Dependence of the density of WMoSi4 (Cmme) on biaxial strain in the (010) plane

Calculations with PBEsol in VASP 6.6.1 were used to establish at which biaxial strain in the (010) plane the density of WMoSi4 (Cmme) comes to 8.41 g/cm³, with a tolerance of 0.03 g/cm³. No settings other than -2, -1, 0, +1 and +2 % are accessible in the calculations.

At 0 %, the first calculation yielded 8.14 g/cm³.

It is known that stretching a crystal usually lowers its density. Because the current value is too low, -2 % was chosen next, and it yielded 8.40 g/cm³.

This is within the tolerance of the target, and the search was ended after two runs.